Searching crystals of four elements for a wanted formation energy

I looked for a formation energy of -0.120 eV/atom, within 0.030 eV/atom, among 11 crystals of four elements. Each candidate was calculated in turn, using LDA in SIESTA.

Each candidate's mean atomic mass was already available:

| candidate | mean atomic mass (u) |
|---|---|
| Al2Ga5InS8 (P3m1) | 48.4 |
| SnBi2P2I2 (R3m) | 121.8 |
| Al4NiIrRu2 (R-3m) | 70.1 |
| Ti2Al9NiPt3 (R3) | 65.5 |
| Al5Ga2Sb2As5 (R3m) | 63.7 |
| MgAgHBr2 (Pmmm) | 58.6 |
| Al2Ga2InN5 (Cm) | 37.8 |
| AuBiNCl (R3m) | 113.9 |
| InAuTeS (R3m) | 117.9 |
| Ga2B3AsN4 (Imm2) | 30.3 |
| GaIn2Sb2As (Imm2) | 103.0 |

Earlier results for crystals of four elements show that those with a higher mean atomic mass mostly have a higher formation energy. I used that to pick the next candidate.

1. The first run was for Ti2Al9NiPt3. It gave a formation energy of -0.532 eV/atom.
2. That falls short. A crystal with a higher mean atomic mass should help, so I ran AuBiNCl, whose mean atomic mass is 113.9 u. It gave 0.220 eV/atom.
3. Too high. Next was GaIn2Sb2As, with a lower mean atomic mass of 103.0 u. The result was -0.113 eV/atom.

This one fits, so I stopped here.